Target: a c-axis Drude plasma energy of 6.80 eV for Li (hcp), within 0.02 eV. The setting varied is strain along [0001] under uniaxial stress, and each run is carried out with PBE in SIESTA. Only the settings -3, -1.5, 0, +1.5 and +3 % are available for runs in this workflow.

We start at 0 %, which gives 6.56 eV. The value is below the target. With only one point, the direction is not yet known, so the next run is at −3 %, giving 6.79 eV. This meets the target of 6.80 eV within the tolerance, which concludes the search.